The aim here is to find the biaxial strain in the (0001) plane at which Ga2In3Sb4As (R3m) has a volume per atom of 30.874 Å³, give or take 0.030 Å³, using calculations with PET-OMAD-S in UPET. The choice is limited, as the calculations can be carried out only at -0.5, 0, +0.5 and +1 %.

The opening run is made at +1 % and returns 31.295 Å³. So far the value is too high. Since stretching a crystal usually gives it more volume, the next setting to try is 0 %, which gives 30.854 Å³. The result is within the tolerance, so the search finishes after two runs. To hit 30.874 Å³ exactly, interpolation between the runs suggests a setting of about +0.045 %.